The aim was to find the biaxial strain in the (001) plane at which Zn4CdSe5 (I-4m2) has an in-plane stress of −1.7 GPa, to within 0.2 GPa, using PBE calculations in VASP. The available runs are restricted to -2.4, -1.2, +1.2 and +2.4 %, and intermediate settings were not computed.

We started at −1.2 %, which gives −0.8 GPa. Given that more stretching needs more tensile stress, a value that is too high points toward −2.4 %, and the run there gave −1.7 GPa. This is within the tolerance, which ends the search after two runs.